The aim is to find, among 10 crystals of three elements, a crystal with a shear modulus of 26.7 GPa, allowing 3.0 GPa. Calculations with PET-OMAD-S in UPET 0.3.1 are done for one candidate after another. Each candidate's mean nearest-neighbour distance is known from earlier calculations. These values are shown below.

```
candidate  structure  mean nearest-neighbour distance (Å)
MgNi3C         Pm-3m                               2.0422
Ga3InN4        P-43m                               1.9851
Ge3SnSe4        Cmmm                               2.7923
Ti3WSi4         Pmm2                               2.6094
Sr2HN           R-3m                               2.6230
TiRu6W        P4/mmm                               2.6865
Hf4ZnSi         I422                               2.7205
Al3GaIr4       Im-3m                               2.5948
NaBiS2          R-3m                               2.8422
LaYS3           P3m1                               2.7755
```

Earlier results give a useful pointer here: among crystals of three elements, those with a larger mean nearest-neighbour distance tend, in most cases, to have a lower shear modulus.

A first calculation on Ga3InN4 yields 82.6 GPa. Being above the target, this result leads us to Al3GaIr4, which has a larger mean nearest-neighbour distance of 2.5948 Å. The calculation returns 100.9 GPa. Contrary to the expected tendency, Al3GaIr4 lies further from the target. The mean nearest-neighbour distance alone does not decide the outcome, and we continue. Since the value is too high, we move to a crystal with a larger mean nearest-neighbour distance, namely NaBiS2 at 2.8422 Å. Its result is 25.9 GPa. The search thus ends with this crystal, which matches the target of 26.7 GPa within the tolerance. In total it took three runs.